Search among films that contain platinum for a target density of states near the Fermi level

Which of 11 films that contain platinum has a density of states near the Fermi level of 1.028 states/eV per atom, within 0.040 states/eV per atom? The density of states near the Fermi level is calculated with LDA in the unnamed code, one candidate at a time.

The mean nearest-neighbour distance of every candidate is known from previous calculations and is tabulated as follows.

| candidate | crystal structure | film | mean nearest-neighbour distance (Å) |
|---|---|---|---|
| CoPt(11-20) | R-3m | 5.3 Å | 2.444 |
| Fe3CoNiPt(11-20) | P3m1 | 6.0 Å | 2.352 |
| Cu3Pt(100) | P2/m | 4.2 Å | 2.428 |
| FeCo2Pt(010) | C2/m | 6.4 Å | 2.392 |
| NiPtSiGe(100) | P2_1 | 10.8 Å | 2.322 |
| Co2Pt3Ir(11-20) | – | 8 Å, Ir at the surface | 2.530 |
| Au2PtIr(11-20) | P-6m2 | 6.9 Å | 2.599 |
| Cu4Pt(10-11) | R-3m | 6.7 Å | 2.430 |
| Co3Pd2PtO6(100) | C2/m | 6.3 Å | 1.805 |
| Co3Pd2PtSO5(100) | – | 13 Å, S at the surface | 1.903 |
| NiPtSi2(010) | Pmc2_1 | 5.7 Å | 2.277 |

Previous calculations on films that contain platinum show a tendency for the density of states near the Fermi level to be higher when the mean nearest-neighbour distance is larger, and this informs the selection.

For the first candidate, Cu3Pt(100), the density of states near the Fermi level is found to be 0.708 states/eV per atom. Since the result is too low, Au2PtIr(11-20) is chosen next for its larger mean nearest-neighbour distance of 2.599 Å. The result is 0.992 states/eV per atom. With the target at 1.028 states/eV per atom, this result is close enough, and the search concludes with this crystal.